**Point defects in crystals that contain gallium: picking a crystal by its substitution energy**

Find one of 15 point defects in crystals that contain gallium whose substitution energy is 4.502 eV, within 0.200 eV. You compute the candidates one after another using LDA in VASP 6.6.1. Previous calculations supply the change in volume per atom of all candidates, listed below.

| candidate | crystal structure | defect | change in volume (%) |
|---|---|---|---|
| GaAlN2 | P-4m2 | Ge-doped, cell of 32 atoms | 5.32 |
| GaN | Cmc2_1 | Mg-doped, +1.2% biaxial strain in the (11-20) plane, cell of 32 atoms | 0.12 |
| MgGa2O4 | spinel | In-doped, cell of 28 atoms | 3.74 |
| GaInN2 | P3m1 | Zn-doped, cell of 36 atoms | −1.85 |
| AlGa2InO6 | R3 | Cd-doped, cell of 40 atoms | 0.32 |
| Al5GaPN5 | P3m1 | Hg-doped, cell of 36 atoms | 2.58 |
| ScGaIn4N6 | P3m1 | Ge-doped, cell of 36 atoms | −1.58 |
| GaAlP2 | Cm | Ge-doped, cell of 32 atoms | 0.06 |
| GaInSb2 | R3m | S-doped, cell of 28 atoms | −1.12 |
| Ga2InSbAs2 | P3m1 | Se-doped, cell of 24 atoms | −0.50 |
| AlGaIn4As6 | P3m1 | Si-doped, cell of 36 atoms | −0.91 |
| GaIn2N3 | P3m1 | Cd-doped, cell of 36 atoms | 1.53 |
| GaInO3 | R3c | P-doped, cell of 40 atoms | 0.19 |
| AlGa5AsP5 | Pm | Zn-doped, cell of 24 atoms | −0.40 |
| AlGa4P5 | R3m | Si-doped, cell of 30 atoms | 0.71 |

Among point defects in crystals that contain gallium, those with a larger change in volume per atom mostly have a higher substitution energy in earlier results, and this guides our choice.

For Zn-doped GaInN2, the first candidate, you obtain 0.883 eV. To raise the value, you take Cd-doped GaIn2N3, with a larger change in volume per atom (1.53 %), and obtain 2.731 eV. Joining the last two results by a straight line, you expect the target at a change in volume per atom of about 4.77 %. You pick Ge-doped GaAlN2, at 5.32 %, and get 7.169 eV. A straight line through the two latest results reaches the target at a change in volume per atom of about 3.04 %. The best match left is Hg-doped Al5GaPN5 (2.58 %), and it yields 4.186 eV. That is too low, so the next candidate has a larger change in volume per atom: In-doped MgGa2O4, with 3.74 %. It gives 4.471 eV. That matches the target of 4.502 eV, and the search ends after five runs.